## Selecting a crystal with a target band gap from crystals that contain boron

To identify a crystal with a band gap of 2.197 eV (tolerance 0.100 eV) among 14 crystals that contain boron, LDA calculations were run in GPAW 26.7.0 for one candidate at a time. The geometries used here were taken from earlier relaxations with rev-vdW-DF2. For all candidates, the mean atomic mass had been determined previously. The values are listed below.

```
candidate   structure  mean atomic mass (u)
AlB5N6             Cm                 13.76
InB2N3       P6_3/mcm                 29.74
AlB4PN4            Cm                 15.72
InB3N4           C2/m                 25.41
GaIn2B3N6         P-6                 34.65
AlB3N4           C2/m                 14.43
Ga2InB3Sb6       P3m1                 84.77
AlGaB2N4         P3m1                 21.79
AlGaBN3          Cmcm                 24.92
AlBAs2           C2/m                 46.91
ScBN2           P-6m2                 20.95
AlB2Sb3          Cmcm                 68.98
Al2B3PN4           Cm                 17.34
InBSbN           P3m1                 65.35
```

Among crystals that contain boron, earlier results showed that the band gap was mostly smaller where the mean atomic mass was higher, and candidates were chosen accordingly.

1. The search began with AlB3N4, which gave 2.689 eV.
2. The result was too high, so a crystal with a higher mean atomic mass was chosen next: AlGaBN3, with a mean atomic mass of 24.92 u. It gave 2.380 eV.
3. According to a linear estimate, the target corresponded to a mean atomic mass of about 31.13 u. The next candidate was InB2N3 (29.74 u), which gave 2.249 eV.

This crystal was therefore the one sought, and the search ended.